We want the strain along [001] under uniaxial stress at which TaNb3As2P2 (Pmm2) has a density of 8.220 g/cm³. A deviation of up to 0.007 g/cm³ is acceptable. The calculations use PET-OMat-S in UPET 0.3.1. The allowed settings are -1.2, 0, +1.2 and +2.4 %, and no others.

Start with a run at +2.4 %. This gives 8.129 g/cm³.

Physics helps here: stretching a crystal usually lowers its density. The current value is too low. So we move to 0 %. Its result is 8.216 g/cm³.

The result agrees with the target 8.220 g/cm³ within the tolerance. We stop after two runs.